# Worked solution: a target volume per atom among crystals that contain manganese

Problem: which of 11 crystals that contain manganese has a volume per atom of 27.0 Å³, within 0.7 Å³? I calculate the volume per atom with MACE-MPA-0 in MACE, one candidate at a time. The table lists the mean atomic mass, which I already have for all candidates.

| candidate | structure | mean atomic mass (u) |
|---|---|---|
| MnCdTe2 | P4/mmm | 105.6 |
| MnAl2Re3 | Amm2 | 111.3 |
| MnFe2Co | R-3m | 56.4 |
| Mn5Co3 | Im-3m | 56.4 |
| MnCdTe2 | R-3m | 105.6 |
| MnFe2Ni | P4/mmm | 56.3 |
| MnB2 | P6/mmm | 25.5 |
| Y2MnCoO6 | P-6m2 | 38.8 |
| MnCdBi2 | P4/nmm | 146.3 |
| MnCu3 | Cu3Au type | 61.4 |
| Mn2Co21B6 | Fm-3m | 48.7 |

Earlier results for crystals that contain manganese show that those with a higher mean atomic mass mostly have a larger volume per atom. I use this to choose the next candidate. I start with Y2MnCoO6, whose volume per atom comes out as 12.9 Å³. To bring the value up I need a higher mean atomic mass, so I calculate MnCdTe2 (P4/mmm) (105.6 u) and find 27.0 Å³. The result is within the tolerance, so this is the crystal I wanted.